How to pick, from crystals of three elements, a crystal with a given elastic constant C44

Suppose we need a crystal with an elastic constant C44 of 54.83 GPa, within 3.00 GPa, and we have 13 crystals of three elements to choose from. The elastic constant C44 is calculated with PBEsol in the unnamed code, one candidate at a time.

We can draw on earlier calculations here, since they give the volume per atom of every candidate. The table that follows summarizes them.

```
candidate,structure,volume per atom (Å³)
HfNbSi,P3m1,18.51
Ti7VC4,R3m,12.72
BaZn2Ni,R3m,21.74
LaAuSi,P6_3mc,22.61
Sc2GaN3,P-3m1,10.55
GaAlP2,P-4m2,20.30
ThRu2Si2,I4/mmm,16.91
Ni3CuSn2,P6/mmm,15.67
Ti2GaCu,I4/mmm,14.44
Ga3In2P5,R3m,22.18
AlNiCu2,P4/mmm,11.54
InCuAg2,P-6m2,16.95
Cu2RhIr,P3m1,12.82
```

Earlier work on crystals of three elements shows a trend that helps here, since a larger volume per atom tends to come with a lower elastic constant C44. Following this trend, we can pick the next candidate more sensibly.

A first calculation for AlNiCu2 gives 100.10 GPa. The result is too high. Following our rule, we turn to InCuAg2, which has a larger volume per atom of 16.95 Å³, and obtain 30.23 GPa. A linear estimate from the last two results gives a volume per atom of about 15.05 Å³. The closest remaining candidate is Ti2GaCu, at 14.44 Å³. The result is 109.98 GPa. Estimate by straight line: volume per atom ≈ 16.18 Å³. Next Ni3CuSn2 (15.67 Å³): 52.81 GPa. With this result we have found the crystal we were after, and no further calculations are needed. In total, the search for 54.83 GPa took four runs.